## Search among crystals that contain zinc for a target band gap

Aim: among 12 crystals that contain zinc, find one with a band gap of 0.922 eV (tolerance 0.200 eV). Each candidate is calculated in turn with PBEsol+D3(BJ), using GPAW 26.7.0. Before these runs the structures were relaxed with a different method, PBE. The mean atomic mass of each candidate is already known:

| candidate | structure | mean atomic mass (u) |
|---|---|---|
| ZnS | P6_3mc | 48.72 |
| Mg3ZnO4 | Pm-3m | 25.29 |
| Mg2Zn2TeSe3 | Cm | 67.99 |
| ZnCd3O4 | P-43m | 58.33 |
| MgZnSiGeO6 | R3 | 28.64 |
| Ba3Mg2ZnB3O9F3 | R3 | 36.16 |
| MgZnSi2O6 | R3 | 24.18 |
| Na2ZnO2 | Ibam | 28.67 |
| Zn3CdO4 | P-43m | 46.57 |
| ZnCdSe2 | R-3m | 83.93 |
| ZnSiBiP | R3m | 83.35 |
| Cu2ZnSnSe4 | I-4 | 78.38 |

Earlier results for crystals that contain zinc show that those with a higher mean atomic mass mostly have a smaller band gap. Used this to choose the next candidate. Began with ZnCdSe2 and got 0.000 eV. Since the last result is too low, tried Mg2Zn2TeSe3 (a lower mean atomic mass, 67.99 u) and got 1.308 eV. From a linear estimate the target should lie at a mean atomic mass of about 72.69 u. The nearest candidate still untried is Cu2ZnSnSe4, at 78.38 u, which gives 0.000 eV. Stopping the search here. Judging by the results and the rule behind the search, the wanted mean atomic mass should lie between 67.99 u and 78.38 u, and there is no untried candidate in that range. Closest so far is Mg2Zn2TeSe3 at 1.308 eV, against a target of 0.922 eV.